At which pressure does the density of NbW5 (Cmmm) come to 18.2 g/cm³, within 0.1 g/cm³? Calculations with PET-MAD-S 1.6, carried out in UPET, are used to answer this. Runs are possible at 0, 3, 6 and 12 GPa, and at no intermediate or other setting.

At 6 GPa, the first calculation yields 17.7 g/cm³. With the value too low, the choice of the next setting follows from physics: pressure raises the density. The run at 12 GPa gives 18.1 g/cm³. The result agrees with the target of 18.2 g/cm³ within the tolerance, so the search is complete after two runs.